This entry follows a search among 11 crystals of space group R3m that contain sulfur for a minimum direct gap of 0.37 eV, to within 0.05 eV. Each candidate was calculated in turn with rev-vdW-DF2 in CP2K 2026.2. Below, each candidate is listed with its volume per atom as found in earlier calculations.

| candidate | volume per atom (Å³) |
|---|---|
| GeSnS2 | 23.17 |
| MoTeS | 21.64 |
| GeBiSbS4 | 24.18 |
| SnSeS | 26.11 |
| PdSO | 16.31 |
| LiCSN | 20.09 |
| MoSeS | 19.37 |
| Sb2Te2S | 30.15 |
| ZnSnS2 | 25.31 |
| MoS2 | 18.03 |
| Cd7Se5S2 | 28.51 |

Within crystals of space group R3m that contain sulfur, the volume per atom and the minimum direct gap have mostly moved in opposite directions in earlier results: a larger volume per atom, a smaller minimum direct gap. That helps decide where to look. The search begins with GeBiSbS4, which gives 0.43 eV. Above the target, so the search turns to a larger volume per atom. For ZnSnS2, with a volume per atom of 25.31 Å³, the result is 0.97 eV. The result for ZnSnS2 moved away from the target, against the rule of thumb, so the volume per atom is not all that matters. The search continues. Since the value is too high, the next candidate should have a larger volume per atom. That is Cd7Se5S2, at 28.51 Å³, and it yields 0.38 eV. So this is the crystal we were after, and no further candidates need checking.